The aim is to find, among 9 crystals that contain calcium, one whose density is 4.57 g/cm³ within 0.07 g/cm³. Candidates are done one at a time, with PBE in the unnamed code. For all candidates the mean atomic mass is known in advance.

| candidate | mean atomic mass (u) |
|---|---|
| Ca2In2O5 (Ima2) | 43.3 |
| CaBe2As2 (P-3m1) | 41.6 |
| Ca2Be4AsP3 (Cm) | 28.4 |
| Ca2ZnN2 (I4/mmm) | 34.7 |
| CaTiO3 (I4/mcm) | 27.2 |
| CaZnGeSe3 (P-6) | 69.2 |
| CaZnAsI (R3m) | 76.8 |
| NaCa2OsO6 (Fm-3m) | 38.9 |
| NaCaAsO4 (Pnma) | 28.9 |

For crystals that contain calcium, earlier results link mean atomic mass and density. A higher mean atomic mass usually comes with a higher density. The next candidate is chosen on this basis.

1. First comes NaCaAsO4, with a density of 3.24 g/cm³.
2. The result is below the target, so a crystal with a higher mean atomic mass comes next. This is CaZnGeSe3, with 69.2 u. Its result is 4.54 g/cm³.

Its value meets the target of 4.57 g/cm³. This is the crystal that was looked for.